## Search among crystals of space group R3m for a set band gap

Target: a band gap of 1.1 eV, within 0.1 eV, for one of 12 crystals of space group R3m. Calculations are done one at a time with DD-RSH-CAM in VASP 6.6.1. All calculations start from structures relaxed with r2SCAN.

The mean atomic mass, already known, is listed for each candidate:

```
candidate  mean atomic mass (u)
Ga2O3                      37.5
In2O3                      55.5
MgS                        28.2
MgTe                       76.0
B5As4P                     38.5
KNbO3                      36.0
In4AsP3                    78.4
B4AsP3                     26.4
MgZnSe2                    61.9
LiGaO2                     27.2
Al2O3                      20.4
MgZnS2                     38.5
```

Earlier results for crystals of space group R3m show that those with a higher mean atomic mass mostly have a smaller band gap. This guides the choice.

Run 1 is B4AsP3. Result: 1.9 eV.

Since the value is too high, a crystal with a higher mean atomic mass is chosen next. This is KNbO3, with 36.0 u, and it gives 4.7 eV.

The result for KNbO3 moved away from the target, against the rule of thumb. So the mean atomic mass is not all that counts. Since the value is too high, a crystal with a higher mean atomic mass is chosen next. This is MgTe, with 76.0 u, and it gives 3.6 eV.

To bring the value down, In4AsP3 is chosen (mean atomic mass 78.4 u, higher). Result: 1.0 eV.

This crystal fits the target, and the search ends after four runs.